**Looking for the biaxial strain in the (11-20) plane that gives TiSi4C5 (R3m) the wanted volume per atom**

Looking for the biaxial strain in the (11-20) plane that puts the volume per atom of TiSi4C5 (R3m) at 10.76 Å³ to within 0.04 Å³, using MACE-MPA-0 calculations in MACE 0.3.16. The available settings are limited to -2.4, -1.2, 0, +1.2 and +2.4 %, and the answer must be sought among these.

First run at 0 %: 11.12 Å³. With the value too high and knowing that stretching a crystal usually gives it more volume, we step over to -2.4 %. That run gives 10.77 Å³. This falls within the tolerance of the target, and the search ends after two runs.